The volume per atom of BiSbTe3 (P3m1) should come to 32.486 Å³, within 0.200 Å³. Calculations in VASP 6.6.1 with r2SCAN+D3(BJ) show at which pressure this happens. Runs are possible only at 0, 0.5, 1 and 2 GPa.

Starting at 0 GPa, the calculation returns 33.788 Å³. The value so far is too high. Since pressure lowers the volume per atom, the next run uses 1 GPa. It gives 32.786 Å³. The last step went the right way but not far enough, so the next run goes on to 2 GPa. It gives 32.010 Å³. The target, 32.486 Å³, falls between two neighbouring settings, 1 GPa and 2 GPa. Neither result lies within the tolerance, so no setting fits. 1 GPa comes nearest with 32.786 Å³. By linear interpolation, the target corresponds to about 1.39 GPa.

In order of execution, the runs are as follows.

```
pressure (GPa)  volume per atom (Å³)
0                             33.788
1                             32.786
2                             32.010
```